We looked for the pressure at which the density of CoSi2 (fluorite) comes to 5.33 g/cm³, allowing a tolerance of 0.01 g/cm³. Each run used LDA in SIESTA 5.4.2. Bear in mind that we can only look at 0, 3, 6 and 12 GPa, since those are the settings for which runs can be done here.

The first run, at 3 GPa, gives 5.25 g/cm³. The value so far is too low. Since pressure raises the density, the next setting to try is 6 GPa, which gives 5.32 g/cm³. The search is finished: the result lies within the tolerance, reached in two runs.